**A target maximum zone-centre phonon frequency without LO shift among crystals of three elements**

There are 9 candidates, all crystals of three elements. The goal is a maximum zone-centre phonon frequency without LO shift of 410.9 cm⁻¹, with a tolerance of 20.0 cm⁻¹. Calculations use HSE06 in the unnamed code, one crystal at a time.

Earlier calculations supply the bulk modulus for each candidate. The table below gives them.

```
candidate  structure  bulk modulus (GPa)
In4CoPd       P4/mmm                  91
Ti7TaC4          R3m                 162
Lu3MgO         Pm-3m                  76
TiAl5Rh       P4/mmm                 125
TaV3C4         Pm-3m                 340
TiAl5Cu       P4/mmm                 101
NbAl10W         P312                 126
InCu2Au       P4/mmm                 115
HfTiO4        I4_1md                 229
```

Among crystals of three elements, a higher bulk modulus mostly goes with a higher maximum zone-centre phonon frequency without LO shift. Earlier results show this. The choice of candidate follows it.

The search starts with In4CoPd. The result is 192.4 cm⁻¹.

Too low. NbAl10W, with a higher bulk modulus of 126 GPa, comes next. It yields 399.9 cm⁻¹.

This is the crystal sought. The search ends.